Sought is the strain along [11-20] under uniaxial stress at which TaPbSe2 (P-6m2) has a Fermi velocity of 5.05 ×10⁵ m/s (within 0.01 ×10⁵ m/s). Calculations with LDA in VASP 6.6.1 are used for this. The runs are restricted to -3, -2, -1 and 0 %.

At 0 %, a value of 5.15 ×10⁵ m/s is found in the first run. Too high a value was returned by the first run, made at an extreme setting. This left settings on a single side, of which -1 % was taken next. It gave 5.12 ×10⁵ m/s. From a straight line through the last two results, the target is expected near -3.3 %. The run is made at -3 % and gives 5.06 ×10⁵ m/s. The target of 5.05 ×10⁵ m/s is met at -3 %, with 5.06 ×10⁵ m/s. Three runs were needed.